Locating the strain along [010] under uniaxial stress at which AlGa3O6 (Cm) attains a prescribed uniaxial stress

We ask what strain along [010] under uniaxial stress brings the uniaxial stress of AlGa3O6 (Cm) to 5.350 GPa, allowing a deviation of 0.600 GPa. The answer is sought through calculations with PBEsol in VASP 6.6.1. The calculations, however, can be carried out only at the settings -2, -1, +1 and +2 %, and the answer must therefore be sought among these values.

A first calculation at +1 % yields 2.779 GPa.
It is known that more stretching needs more tensile stress. With the current value too low, this fixes the side on which the search must continue, and the run with +2 % returned 5.393 GPa.
The result falls within the tolerance of the target, and the search is complete after two runs.
Interpolating between the runs, one would reach exactly 5.350 GPa at about +1.98 %.